Using PET-OMat-S in UPET, we calculate the shear modulus of 15 crystals of three elements one by one until we find a shear modulus of 153.93 GPa within 8.00 GPa.

The table below lists the volume per atom for each candidate, taken from earlier calculations.

```
candidate	structure	volume per atom (Å³)
SrPtSi3	I4mm	18.832
MgTiO3	R-3	10.548
Co2IrSn3	Cmmm	18.219
Si3Ge4Sn3	R3m	26.373
Sc3GaN4	R-3m	11.098
MnCrB8	C2/m	7.337
LiTiS2	R-3m	16.061
MgAgSb	P4/nmm	22.833
Si4SnC	P2/c	18.217
FeMo4S8	F-43m	18.021
MnWSi2	Amm2	13.105
NiMoO4	Cmcm	13.219
NbW3C4	Imm2	10.836
MnCoNi2	P3m1	10.783
Mg2MnB6	C2/m	8.823
```

For crystals of three elements, earlier results suggest a simple rule: a larger volume per atom usually means a lower shear modulus. We let this rule steer the search. We start with Co2IrSn3 and obtain 64.99 GPa. The result is below target, so Sc3GaN4, with a smaller volume per atom of 11.098 Å³, is next. It gives 99.76 GPa. With the value too low, the next choice is MnCrB8, which has a smaller volume per atom of 7.337 Å³ and gives 224.79 GPa. Drawing a straight line through the last two results, we expect the target at a volume per atom of roughly 9.469 Å³. We take Mg2MnB6 (8.823 Å³) and obtain 154.75 GPa. The search ends here, since this is the crystal we wanted.